This memo describes a search among 8 crystals of space group Pmmm that contain boron for a crystal whose formation energy is -0.2866 eV/atom, within 0.0200 eV/atom. Each candidate is calculated in turn with PBE in the unnamed code. Each candidate's mean atomic mass is already available and is shown in the table below.

| candidate | mean atomic mass (u) |
|---|---|
| TaInB4 | 57 |
| MnMoB4 | 32 |
| TaAlB4 | 42 |
| TaZnB4 | 48 |
| TaMnB4 | 47 |
| VMnB4 | 25 |
| NbMnB4 | 32 |
| TaGaB4 | 49 |

For crystals of space group Pmmm that contain boron, earlier results indicate that the formation energy is mostly higher where the mean atomic mass is higher. The choice of candidates follows this trend.

The search begins with TaGaB4. Its formation energy is -0.0022 eV/atom. Since the value is too high, the next choice is MnMoB4, with a lower mean atomic mass of 32 u. The result is -0.2752 eV/atom. With this result, the search for a crystal near -0.2866 eV/atom is complete.